### Searching crystals that contain oxygen for a chosen minimum direct gap

We look for a crystal among 13 crystals that contain oxygen whose minimum direct gap is 5.9 eV, within 0.2 eV. The minimum direct gap is calculated with r2SCAN0, using the unnamed code, for one candidate after the other. The crystal structures were relaxed beforehand with PBEsol, a different method from the one used for these calculations. The table below lists the mean atomic mass of each candidate, which is already known.

<table>
<tr><th>candidate</th><th>structure</th><th>mean atomic mass (u)</th></tr>
<tr><td>KClO3</td><td>P2_1/m</td><td>24.5</td></tr>
<tr><td>In2O3</td><td>R-3c</td><td>55.5</td></tr>
<tr><td>SiGeO4</td><td>P2_1</td><td>27.5</td></tr>
<tr><td>HfSiO4</td><td>Cmc2_1</td><td>45.1</td></tr>
<tr><td>BaZr2SnO6</td><td>Pmm2</td><td>53.4</td></tr>
<tr><td>BaZr2PbO6</td><td>Pmm2</td><td>62.3</td></tr>
<tr><td>Y2O3</td><td>R-3c</td><td>45.2</td></tr>
<tr><td>Lu3Sb5O12</td><td>I-43m</td><td>66.3</td></tr>
<tr><td>Hf3SnO8</td><td>P-4m2</td><td>65.2</td></tr>
<tr><td>Ga2O3</td><td>R-3c</td><td>37.5</td></tr>
<tr><td>Mg2ZrTiO6</td><td>I4mm</td><td>28.4</td></tr>
<tr><td>BaZr2GeO6</td><td>Pmm2</td><td>48.8</td></tr>
<tr><td>Hf3GeO8</td><td>P-4m2</td><td>61.3</td></tr>
</table>

In earlier results for crystals that contain oxygen, the mean atomic mass and the minimum direct gap mostly move in opposite directions, so a higher mean atomic mass points to a smaller minimum direct gap. This guides the choice.

First, we calculate SiGeO4. The result is 7.6 eV. The value lies above the target. We therefore choose a crystal with a higher mean atomic mass, namely Y2O3 (45.2 u), which gives 7.3 eV. Since the result is above the target, we look for a higher mean atomic mass. BaZr2PbO6, at 62.3 u, gives 5.9 eV. Since this is close enough to 5.9 eV, we have found the crystal and stop here after three runs.